Exercise: setting the band gap of Ba3ZnP2S (P4/mmm) by changing the pressure

At which pressure does the band gap of Ba3ZnP2S (P4/mmm) reach 0.32 eV, within 0.01 eV? We answer this with PBE calculations in GPAW. Keep in mind that runs exist for 0, 0.5, 1 and 1.5 GPa only.

The calculation at 0 GPa comes out at 0.36 eV.

With 1 GPa, the next run gives 0.28 eV. This is the only direction left, because the first run used the last setting at one end of the range and its value was too high.

Drawing a straight line through the last two results, we expect the target at about 0.50 GPa. We run at the closest available setting, 0.5 GPa, and get 0.32 eV.

That meets the target of 0.32 eV within the tolerance, and the search ends.